Task: find the pressure at which Na2O (antifluorite) has a maximum zone-centre phonon frequency without LO shift of 347.87 cm⁻¹, within 4.00 cm⁻¹. The runs use PET-OMAD-S in UPET 0.3.1. The choice of setting is limited to 0, 2.5, 5 and 7.5 GPa.

The calculation at 5 GPa comes first. It gives 328.56 cm⁻¹. This is too low. One run does not show which way to go. So a second run is made at 2.5 GPa. It gives 301.94 cm⁻¹. The last two runs give a straight line. It reaches the target at about 6.8 GPa. We run at 7.5 GPa, the nearest setting, and get 350.60 cm⁻¹. The result is close enough to 347.87 cm⁻¹. The search ends after three runs.

The table gives every run from above, in the order of calculation.

```
pressure (GPa)  max. phonon at Γ, no LO shift (cm⁻¹)
5                                             328.56
2.5                                           301.94
7.5                                           350.60
```